## Screening of crystals of space group P3m1 that contain arsenic for mean nearest-neighbour distance

The objective is to find, among 11 crystals of space group P3m1 that contain arsenic, a crystal whose mean nearest-neighbour distance is 2.6216 Å within 0.0100 Å. Each candidate is calculated separately with PBE in GPAW 26.7.0. The mean atomic masses of the candidates are known beforehand and are tabulated below.

| candidate | mean atomic mass (u) |
|---|---|
| AlGaBAs3 | 55.4 |
| Ga2In2BiAs3 | 100.4 |
| GaBAs2 | 57.6 |
| AlSbAsP | 63.7 |
| AlIn2AsP2 | 65.6 |
| AlBSbAs | 58.6 |
| GaInAsP | 72.6 |
| CaMg2BiAs | 74.5 |
| GaBSbAs | 69.3 |
| AlIn2SbAs2 | 88.0 |
| InBSbAs | 80.6 |

Previous results for crystals of space group P3m1 that contain arsenic suggest that a higher mean atomic mass is mostly accompanied by a larger mean nearest-neighbour distance. The next candidate is chosen on this basis.

The initial candidate is InBSbAs, which gives 2.3011 Å. With the result too low, a candidate with a higher mean atomic mass is selected, namely Ga2In2BiAs3 at 100.4 u. It yields 2.6249 Å. The crystal sought has thus been found after two runs.